# Adjusting the band gap of KNa2Sb (Heusler) by biaxial strain in the (001) plane

For KNa2Sb (Heusler), the task is to locate the biaxial strain in the (001) plane that gives a band gap of 2.56 eV, with a tolerance of 0.01 eV. The runs are done with GLLB-SC in GPAW 26.7.0. These calculations start from structures relaxed with PBEsol, not with the method used for the properties themselves. Runs exist for -1.6, -0.8, 0, +0.8 and +1.6 % and for no other settings, so the question has to be answered on this grid.

At −1.6 %, the starting point, the result is 2.58 eV.
Since the first run, made at the end of the range, gave a value that was too high, every setting that could lower it lies on the same side. We take −0.8 % next and find 2.56 eV.
With this value inside the tolerance, the search is complete after two runs.